## Searching gallium-doped crystals for a wanted change in volume per atom

Among 11 gallium-doped crystals, we looked for one with a change in volume per atom of 1.09 %, within 0.09 %. The change in volume per atom was calculated with r2SCAN in VASP, candidate by candidate.

The distance to the site's neighbours of every candidate was already known from earlier calculations. Here they are.

| candidate | crystal structure | defect | mean distance to neighbours (Å) |
|---|---|---|---|
| Si3N4 | I-43d | Ga-doped, cell of 28 atoms | 1.9044 |
| Zn2Sn3O8 | P6_3mc | Ga-doped, cell of 26 atoms | 1.9471 |
| SnGeSiC | P6_3mc | Ga-doped, cell of 32 atoms | 2.3960 |
| CdPt3 | Cu3Au type | Ga-doped, cell of 32 atoms | 2.7758 |
| SiGe3 | R3m | Ga-doped, cell of 28 atoms | 2.4123 |
| MgSiAs2 | I-42d | Ga-doped, cell of 32 atoms | 2.4422 |
| AlInSbAs | R3m | Ga-doped, cell of 28 atoms | 2.6032 |
| Al5As2P3 | R3m | Ga-doped, cell of 30 atoms | 2.4139 |
| Mg2AlIN2 | I-4m2 | Ga-doped, cell of 30 atoms | 2.0004 |
| Si4Ge5Sn | Cm | Ga-doped, cell of 30 atoms | 2.4430 |
| Ge5C | I-4m2 | Ga-doped, cell of 30 atoms | 2.5190 |

Earlier results for gallium-doped crystals showed a pattern. Those with a larger distance to the site's neighbours mostly had a smaller change in volume per atom. This guided the choice.

1. Ga-doped Al5As2P3 was calculated first. The change in volume per atom was -0.05 %.
2. This was too low. We picked Ga-doped Mg2AlIN2, with a smaller distance to the site's neighbours of 2.0004 Å. The result was 0.14 %.
3. Too low. The next candidate needed a smaller distance to the site's neighbours. Ga-doped Si3N4 had 1.9044 Å and gave 2.20 %.
4. Fitting a straight line to the last two results gave a distance to the site's neighbours of about 1.9561 Å. The next run was on Ga-doped Zn2Sn3O8, with 1.9471 Å. The value was 1.46 %.

The search ended without a match. The results so far and the search rule put the wanted distance to the site's neighbours between 1.9471 Å and 2.0004 Å. No untried candidate lay in that range. The closest result was that of Ga-doped Zn2Sn3O8, at 1.46 %.